The biaxial strain in the (001) plane at which the band gap of Ba2HfTiO6 (P4mm) equals 2.595 eV, to within 0.009 eV, is found by calculations in SIESTA 5.4.2 with optB88-vdW. The geometries come from an earlier relaxation with PBEsol. The set of settings for which results can be obtained is limited to -3.6, -2.4, -1.2 and 0 %.

The first run, at 0 %, gives 2.477 eV.

The first run used a setting at one end of the range, and its value was too low. Only settings on one side remain, so the next run uses -2.4 %. It gives 2.594 eV.

The tolerance is met, so no further run is needed.